This section finds the share of Te replaced by S giving ZnTe (zinc blende) a lattice parameter a of 6.19 Å, within 0.04 Å, using PBE calculations in VASP 6.6.1. Calculations are available only at 0, 25, 50, 75 and 100 %.

A first calculation at 100 % gives 5.45 Å. After the first run, at a boundary setting, the value fell short of the target. The search continues on the one remaining side with 75 %, which yields 5.63 Å.

The previous step was too small. Going further, to 50 %, gives 5.82 Å. A straight line through the last two runs reaches the target at about 1 %. The nearest available setting is 0 %, which gives 6.18 Å. That lies within the tolerance, so no further runs are made.